Sought: the biaxial strain in the (001) plane that gives Fe5Ni3 (C222) a mean nearest-neighbour distance of 2.45 Å ± 0.01 Å. Method: SevenNet-0. Program: SevenNet. Calculations are available only at -1, 0, +1 and +2 %.

Run 1: 0 %, result 2.49 Å. Too high, and with a single point the direction is undetermined. A second run at +1 % yields 2.47 Å.

The straight line through the previous two results meets the target at roughly +2.0 %, so the next run is at +2 %, the closest setting available. It gives 2.45 Å. This is within the tolerance of the target, and the search ends.

Below, each run described above appears in the order it was made.

```
strain (%)  mean nearest-neighbour distance (Å)
0                                          2.49
1                                          2.47
2                                          2.45
```